We want to find the biaxial strain in the (10-10) plane at which InSe (R3m) has a minimum direct gap of 1.189 eV, within 0.009 eV. The runs are done with GLLB-SC in GPAW 26.7.0. The crystal structures had been relaxed with HSE06+D3 before these calculations. Keep in mind that calculations are available only at -2.4, -1.2, 0, +1.2 and +2.4 %, so the answer has to be one of these settings.

The calculation at 0 % comes out at 1.117 eV. The value is below the target. With only one point we cannot yet tell the direction, so we try −2.4 %, which gives 1.007 eV. Fitting a straight line to the last two results suggests +1.6 %. Rounding to the nearest available setting, we run +1.2 % and get 1.157 eV. Drawing a straight line through the last two results, we expect the target at about +2.0 %. The nearest setting we can use is +2.4 %, and it gives 1.185 eV. The result lies within the tolerance, and we are done.

To close, the table shows all runs in the order in which they were made.

| strain (%) | minimum direct gap (eV) |
|---|---|
| 0 | 1.117 |
| −2.4 | 1.007 |
| 1.2 | 1.157 |
| 2.4 | 1.185 |